**Finding the strain along [010] under uniaxial stress that gives Ba2TiOF6 (Cc) a chosen uniaxial stress**

PBEsol calculations in Quantum ESPRESSO 7.5 are used to find the strain along [010] under uniaxial stress at which the uniaxial stress of Ba2TiOF6 (Cc) equals -0.9 GPa to within 0.2 GPa. Runs are available at -3, -1.5, +1.5 and +3 % and at no other settings.

The search opens with a run at +3 %, which gives 1.7 GPa. The value obtained so far is too high. Since more stretching needs more tensile stress, the next run uses -1.5 %, which gives -0.9 GPa. With this result inside the tolerance, we stop after two runs.